### Band gap of LiNbO2 (P6_3/mmc) as a function of biaxial strain in the (0001) plane

We look for the biaxial strain in the (0001) plane that brings the band gap of LiNbO2 (P6_3/mmc) to 1.749 eV. A deviation of 0.005 eV is allowed. The method is r2SCAN, in Quantum ESPRESSO. The structures come from an earlier relaxation with PBE. We can run the calculation at -0.5, 0, +0.5 and +1 % only.

We begin at 0 % and get 1.815 eV. Too high, and one run gives no direction. A second run follows at +0.5 %. It gives 1.782 eV.

A straight line through the last two runs reaches the target at about +1.00 %. The nearest available setting is +1 %. It gives 1.751 eV. The result is close enough to 1.749 eV. The search ends after three runs.